The task is to find which of 10 lead-doped crystals has a substitution energy of 7.500 eV, within 0.200 eV. The substitution energy is calculated for one candidate at a time, with LDA in the unnamed plane-wave code.

For reference, the table lists the distance to the site's neighbours of each candidate, taken from earlier calculations.

| candidate | crystal structure | defect | mean distance to neighbours (Å) |
|---|---|---|---|
| Ga2InN3 | P3m1 | Pb-doped, cell of 36 atoms | 2.16 |
| PtSn2 | fluorite | Pb-doped, cell of 24 atoms | 2.86 |
| BaTiO3 | Amm2 | Pb-doped, cell of 40 atoms | 2.79 |
| TiTaAl2 | C2/m | Pb-doped, cell of 36 atoms | 2.88 |
| AlGaInAs3 | Cm | Pb-doped, cell of 36 atoms | 2.72 |
| ScAlGaInO6 | R3 | Pb-doped, cell of 40 atoms | 2.30 |
| TaNb2C3 | Immm | Pb-doped, +2% biaxial strain in the (001) plane, cell of 30 atoms | 2.34 |
| Sc2InN3 | P-3m1 | Pb-doped, +3% biaxial strain in the (0001) plane, cell of 24 atoms | 2.40 |
| InN | wurtzite | Pb-doped, cell of 36 atoms | 2.20 |
| LaYAl2O6 | R32 | Pb-doped, cell of 40 atoms | 2.20 |

Since earlier results for lead-doped crystals show that a larger distance to the site's neighbours mostly comes with a lower substitution energy, we choose the next candidate with this in mind.

Pb-doped TiTaAl2 is calculated first, and its substitution energy is 1.629 eV.

Since the result is below the target, we turn to a crystal with a smaller distance to the site's neighbours, namely Pb-doped ScAlGaInO6 (2.30 Å). It gives 7.611 eV.

This is the crystal we were looking for, so the search ends here after two runs.